Finding the pressure that gives FePd (P4/mmm) a chosen maximum atomic spin moment

For FePd (P4/mmm), we look for the pressure that gives a maximum atomic spin moment of 2.95 μB, accepting a deviation of 0.01 μB. The runs are done with Quantum ESPRESSO at the PBE level. No settings other than 0, 2.5, 5, 7.5 and 10 GPa can be used for a run.

We start at 0 GPa and obtain 3.04 μB.
The first run used a setting at one end of the available range, and its result came out too high. Only settings on one side are left to try, so the next run uses 5 GPa. It gives 2.99 μB.
From a linear estimate through the two most recent runs, the target should lie at about 9.0 GPa. The next run is at 10 GPa, the nearest available setting, and gives 2.95 μB.
That is close enough to the target, and no further run is needed.

Below, the runs described in this section are listed in the order in which they were done.

```
pressure (GPa)  max. spin moment of an atom (μB)
0                                           3.04
5                                           2.99
10                                          2.95
```